This section searches 13 crystals of four elements for a formation energy of -3.03 eV/atom, with a tolerance of 0.10 eV/atom. The formation energy is calculated for each candidate in turn, with LDA in SIESTA 5.4.2.

The following values of volume per atom come from earlier calculations on the candidates.

```json
[
  {"candidate": "Ta2VCN2", "structure": "Amm2", "volume per atom (Å³)": 10.715},
  {"candidate": "AlPd3Bi2Br2", "structure": "I-4m2", "volume per atom (Å³)": 21.984},
  {"candidate": "Ti3Al2W3C4", "structure": "P3m1", "volume per atom (Å³)": 11.820},
  {"candidate": "Sr2HfTiO6", "structure": "P4/mmm", "volume per atom (Å³)": 12.538},
  {"candidate": "ZrHfPb2O6", "structure": "P4/mmm", "volume per atom (Å³)": 13.712},
  {"candidate": "Ga2In3AsP4", "structure": "R3m", "volume per atom (Å³)": 23.543},
  {"candidate": "W2Sn2Se7S", "structure": "Pm", "volume per atom (Å³)": 24.338},
  {"candidate": "Al3In2AsP4", "structure": "R3m", "volume per atom (Å³)": 22.573},
  {"candidate": "AlGa2As2P", "structure": "I-4m2", "volume per atom (Å³)": 21.639},
  {"candidate": "ZrHf3Se2S6", "structure": "Pm", "volume per atom (Å³)": 21.121},
  {"candidate": "Al2In3Sb3As2", "structure": "Imm2", "volume per atom (Å³)": 29.332},
  {"candidate": "Sr2HfSnO6", "structure": "P4/mmm", "volume per atom (Å³)": 13.343},
  {"candidate": "NbWSn2S8", "structure": "P3m1", "volume per atom (Å³)": 19.182}
]
```

Earlier results for crystals of four elements show that those with a larger volume per atom mostly have a higher formation energy. This guides the choice of the next candidate.

The first candidate is Sr2HfTiO6, with a formation energy of -3.75 eV/atom.

Too low, so ZrHfPb2O6 is tried next, with a larger volume per atom of 13.712 Å³. Its result is -2.96 eV/atom.

This crystal is the one that was looked for, so the search ends after two runs.